**Finding the pressure that gives Ge2Se6C (C222) the lattice parameter b we want**

Which pressure gives Ge2Se6C (C222) a lattice parameter b of 11.939 Å, to within 0.010 Å? We find out by calculating with LDA in SIESTA 5.4.2. We can only run calculations at 0, 1.5, 3 and 4.5 GPa, so those are the settings we have to work with.

We start at 3 GPa and get 12.003 Å.
Right now we are too high. Here the physics helps: pressure usually shortens the lattice parameters. That points us to 4.5 GPa, which gives 11.938 Å.
Close enough: the result sits within the tolerance, so the search ends here.